Among 13 crystals that contain nitrogen, one with an effective hole mass of 0.383 mₑ ± 0.030 mₑ is sought. Each candidate is calculated in turn, using PBE in VASP 6.6.1.

Minimum direct gap from earlier calculations, by candidate:

```json
[
  {"candidate": "ScAl2GaN4", "structure": "Cm", "minimum direct gap (eV)": 3.15},
  {"candidate": "Sc2Ga3InN6", "structure": "P3m1", "minimum direct gap (eV)": 0.94},
  {"candidate": "Sc3Al4InN8", "structure": "R-3m", "minimum direct gap (eV)": 1.41},
  {"candidate": "YScIn2N4", "structure": "Fmmm", "minimum direct gap (eV)": 1.32},
  {"candidate": "Sc5Ga2N7", "structure": "C2/m", "minimum direct gap (eV)": 1.05},
  {"candidate": "AlGa5N6", "structure": "Cm", "minimum direct gap (eV)": 2.06},
  {"candidate": "YScGaN3", "structure": "Pmmm", "minimum direct gap (eV)": 0.89},
  {"candidate": "Sc2AlN3", "structure": "R3", "minimum direct gap (eV)": 2.34},
  {"candidate": "YGa2B3N6", "structure": "P3m1", "minimum direct gap (eV)": 1.15},
  {"candidate": "ZnAl6SiN8", "structure": "Pm", "minimum direct gap (eV)": 3.79},
  {"candidate": "YScBN3", "structure": "Pm", "minimum direct gap (eV)": 0.98},
  {"candidate": "YSc2GaN4", "structure": "P4mm", "minimum direct gap (eV)": 0.49},
  {"candidate": "SrCN2", "structure": "R-3m", "minimum direct gap (eV)": 4.17}
]
```

Guide for the choice: in earlier results on crystals that contain nitrogen, those with a larger minimum direct gap mostly had a larger effective hole mass.

1. Starting with AlGa5N6, the calculation gives 0.446 mₑ.
2. A candidate with a smaller minimum direct gap should bring the value down. The next one is YScIn2N4, whose minimum direct gap is 1.32 eV, and it gives 0.498 mₑ.
3. For YScIn2N4 the result moved the wrong way. This shows that minimum direct gap alone does not determine the outcome. The search continues. A candidate with a smaller minimum direct gap should bring the value down. The next one is Sc5Ga2N7, whose minimum direct gap is 1.05 eV, and it gives 0.425 mₑ.
4. Linear estimate: target at minimum direct gap ≈ 0.89 eV. The closest remaining candidate, YScGaN3 at 0.89 eV, gives 0.418 mₑ.
5. Above target. YSc2GaN4, whose minimum direct gap is smaller at 0.49 eV, gives 0.362 mₑ.

YSc2GaN4 meets the target of 0.383 mₑ with 0.362 mₑ, after five runs.